Search among crystals of space group P3m1 that contain nitrogen by formation energy

Among 11 crystals of space group P3m1 that contain nitrogen, a crystal with a formation energy of -0.6725 eV/atom within 0.0500 eV/atom is sought. The formation energy is calculated for one candidate at a time, with PBEsol in SIESTA. The table below lists the volume per atom of each candidate, taken from earlier calculations.

| candidate | volume per atom (Å³) |
|---|---|
| GaInSb2N4 | 16.9 |
| Al2PN | 15.1 |
| Al2GaInN4 | 12.0 |
| ZrW2MoN4 | 10.4 |
| Al3In3Sb2N4 | 18.2 |
| Al3In3As2N4 | 17.0 |
| Al3In3P2N4 | 16.3 |
| AlInSbN | 21.7 |
| AlMoN2 | 11.1 |
| TaWN | 12.6 |
| ZnGeAsN | 16.8 |

The choice is guided by earlier results for crystals of space group P3m1 that contain nitrogen, in which a larger volume per atom mostly came with a higher formation energy.

1. The search starts with ZrW2MoN4, which gives -0.9633 eV/atom.
2. As the last value lies below the target, TaWN, with a larger volume per atom of 12.6 Å³, follows. It yields -0.6708 eV/atom.

This crystal is therefore the one sought, and the search ends after two runs.